Among 10 crystals that contain vanadium, one with a formation energy of -2.93 eV/atom within 0.10 eV/atom is sought. Candidates are calculated one after another using PBE in VASP. The table below lists the volume per atom of each candidate, taken from earlier calculations.

```
candidate   structure  volume per atom (Å³)
HfTi2VO8         Pmmm                  11.1
V3Sb            Pm-3n                  15.0
VMnCu3Sb4    P6_3/mmc                  18.3
TbV4Al8        I4/mmm                  16.7
Ca2VTeO6         C2/m                  12.6
V3Fe2Si         Fd-3m                  12.3
Ti2V8MnBi5       I422                  18.2
YVO4           I4_1/a                  12.1
V3Al2CoB        Fd-3m                  12.3
Zr2HfVO8         Pmm2                  11.0
```

The choice of candidates rests on a trend seen in earlier results for crystals that contain vanadium, where a larger volume per atom mostly comes with a higher formation energy. The search begins with V3Fe2Si, whose formation energy comes out as -0.31 eV/atom. Since the result is too high, HfTi2VO8 is chosen next for its smaller volume per atom (11.1 Å³). Its calculation yields -2.94 eV/atom. The target of -2.93 eV/atom is reached by HfTi2VO8, with -2.94 eV/atom, after two runs.